Screening of crystals that contain hafnium by formation energy

Which of 10 crystals that contain hafnium has a formation energy of −2.801 eV/atom, within 0.100 eV/atom? The formation energy is calculated for one candidate at a time, with r2SCAN in VASP. The following table gives the mean nearest-neighbour distance of each candidate. All values come from earlier calculations.

| candidate | structure | mean nearest-neighbour distance (Å) |
|---|---|---|
| HfPbSb2S2 | P4mm | 2.70 |
| Zr2HfN2 | P2/m | 2.27 |
| KHf2BiO6 | Fm-3m | 2.22 |
| MgSc2HfO6 | P-3m1 | 2.03 |
| HfCuSn | P-62m | 2.70 |
| ZrHfTi2NbN5 | Imm2 | 2.18 |
| ZrHfNb2O8 | P2 | 2.00 |
| HfAu | CsCl type | 2.92 |
| HfPbO3 | P4mm | 2.14 |
| HfTi2MoC4 | P2/m | 2.18 |

Guide for this search: among crystals that contain hafnium, those with a larger mean nearest-neighbour distance mostly have a higher formation energy. This comes from earlier results.

Starting candidate: ZrHfTi2NbN5, with −1.797 eV/atom.

The value is too high, so the search moves to a smaller mean nearest-neighbour distance. ZrHfNb2O8 has 2.00 Å, and its result is −3.246 eV/atom.

Drawing a straight line through the last two results gives a mean nearest-neighbour distance of about 2.06 Å. MgSc2HfO6, at 2.03 Å, is the nearest candidate left. Its result is −3.480 eV/atom.

MgSc2HfO6 went the wrong way. So the mean nearest-neighbour distance alone does not decide the result. The search continues. To bring the value up toward the target, HfPbO3 was taken next for its larger mean nearest-neighbour distance of 2.14 Å. The result was −2.877 eV/atom.

The target was −2.801 eV/atom. This crystal meets it. No further candidates are needed.